### Crystals that contain magnesium: search for a set band gap

Which of 14 crystals that contain magnesium had a band gap of 1.202 eV, to within 0.200 eV, was determined by calculating one candidate at a time with r2SCAN in VASP. The geometries used here came from an earlier relaxation with LDA.

The known values of mean atomic mass for the candidates were:

| candidate | mean atomic mass (u) |
|---|---|
| MgTi2O5 (Cmcm) | 25.00 |
| Mg2Co3Ni3C2 (P4mm) | 42.55 |
| MgZnO2 (C2/m) | 30.42 |
| Mg2Co3Ni3C2 (P-4m2) | 42.55 |
| Mg2TiO4 (P4_122) | 22.92 |
| Mg2ZnHg3Te6 (Cm) | 123.45 |
| MgCd2O3 (Cm) | 49.52 |
| MgZnO2 (P4/mmm) | 30.42 |
| MgMoN2 (P6_3/mmc) | 37.07 |
| MgAg2 (Immm) | 80.02 |
| Mg5CdTe6 (C2) | 83.29 |
| MgZnGe2O6 (R3) | 33.09 |
| MgZnSi2O6 (R3) | 24.18 |
| MgSiP2 (Pna2_1) | 28.58 |

Earlier results for crystals that contain magnesium had shown that those with a higher mean atomic mass mostly had a smaller band gap. This guided the choice of candidates.

1. The first candidate was MgSiP2, with a band gap of 2.114 eV.
2. A result that high called for a higher mean atomic mass. The next candidate, Mg2Co3Ni3C2 (P4mm), with a mean atomic mass of 42.55 u, gave 0.000 eV.
3. The linear estimate from the last two results pointed to a mean atomic mass of about 34.61 u, and MgZnGe2O6, whose mean atomic mass was 33.09 u, came closest of the remaining crystals. It gave 3.907 eV.
4. A linear estimate through the last two results suggested a mean atomic mass near 39.64 u. The nearest remaining candidate, MgMoN2 at 37.07 u, yielded 1.077 eV.

This crystal was the one sought, and no further candidates were examined.